Which pressure gives LuNbO4 (P-4m2) a lattice parameter a of 3.5733 Å, within 0.0020 Å? We find out by calculation with PET-OMat-S in UPET. Only the settings 0, 2.5, 5, 7.5 and 10 GPa are open to us.

The search starts at 0 GPa, which gives 3.5850 Å.

At this point the value is too high. A known fact helps here: pressure usually shortens the lattice parameters. It points the search toward 5 GPa. The value for 5 GPa is 3.5608 Å.

The last two runs define a straight line. That line hits the target at roughly 2.4 GPa. The run at 2.5 GPa, the nearest setting, gives 3.5726 Å.

This falls within the tolerance. No further runs are needed.

Here is the full list of runs, in the order in which they were made.

| pressure (GPa) | a (Å) |
|---|---|
| 0 | 3.5850 |
| 5 | 3.5608 |
| 2.5 | 3.5726 |